# Setting biaxial strain in the (0001) plane for a target density in Co6Cu (R-3m)

The question is at which biaxial strain in the (0001) plane the density of Co6Cu (R-3m) reaches 8.87 g/cm³, within 0.03 g/cm³. Calculations with CHGNet 0.3.0 in the chgnet package answer it. Each run must use one of the settings -2, -1, 0, +1 and +2 %.

The first run, at 0 %, gives 9.01 g/cm³.
The value so far is too high. It is known that stretching a crystal usually lowers its density. The next setting is chosen on the side this points to. That setting is +1 %. It gives 8.89 g/cm³.
This is close enough to the target. No further runs are needed.